# Finding a wanted maximum gap near the Fermi level among point defects in crystals that contain aluminium

Among 13 point defects in crystals that contain aluminium, one is sought whose maximum gap near the Fermi level equals 0.83 eV within 0.10 eV. Each candidate is calculated in turn with r2SCAN+D3(BJ) in the unnamed code. For each candidate, the change in volume per atom has already been calculated. These values are given in the table that follows.

```
candidate    crystal structure                      defect  change in volume (%)
AlInO3                P6_3/mmc  Ge-doped, cell of 30 atoms                 2.099
AlB2PN2                     Cm                        5% O                −1.847
GaAlP2                   P-4m2  Ge-doped, cell of 32 atoms                −0.179
Al3Ga5Se8                 P3m1                    16.7% Cd                 0.387
Al4Se3S                   P3m1  Zn-doped, cell of 32 atoms                −0.708
Al2PBrCl2                 P2/m  Zr-doped, cell of 24 atoms                 2.144
LaAlO3                    R-3c  Sn-doped, cell of 40 atoms                 3.121
AlGaO3                     R-3                      25% Zn                 2.413
AlN                   wurtzite  Li-doped, cell of 72 atoms                 0.465
Al2Ga2SnO8                C2/m                     2.5% Cl                 2.888
Al5As2P3                 I-4m2  Zn-doped, cell of 50 atoms                −0.072
Al2In2Sb3As                 Pm  Ge-doped, cell of 32 atoms                 0.105
Al4As3P                   Amm2  Hg-doped, cell of 64 atoms                 0.600
```

The choice is guided by earlier results for point defects in crystals that contain aluminium, in which a larger change in volume per atom was mostly accompanied by a larger maximum gap near the Fermi level.

1. The search begins with Zn-doped Al5As2P3, and the calculation gives 1.65 eV.
2. The result lies above the target, so the search turns to Zn-doped Al4Se3S, whose change in volume per atom of −0.708 % is smaller. Its calculated value is 1.12 eV.
3. Because the last result is too high, the search moves to a crystal with a smaller change in volume per atom, namely AlB2PN2 with 5% O (−1.847 %). The result is 0.77 eV.

That result is within the tolerance, so this is the crystal that was sought.